The goal is a density of 7.39 g/cm³ for HgSnTeSe (Pmm2), within 0.01 g/cm³. The setting varied is the strain along [010] under uniaxial stress. Calculations use rSCAN in VASP. Calculations are restricted to the settings 0, +1.5, +3 and +4.5 %.

The search starts at 0 %. The result is 7.47 g/cm³. The current value is too high. It is known that stretching a crystal usually lowers its density. The search therefore moves to +1.5 %, which gives 7.44 g/cm³.

The linear estimate through the two latest points is +4.0 %. Rounded to an available setting, this is +4.5 %. The calculation there gives 7.39 g/cm³. The result matches the target of 7.39 g/cm³ within the tolerance. No further runs are needed.

Each run of the workflow has one row in the table below. The rows keep the order of the runs.

| strain (%) | density (g/cm³) |
|---|---|
| 0 | 7.47 |
| 1.5 | 7.44 |
| 4.5 | 7.39 |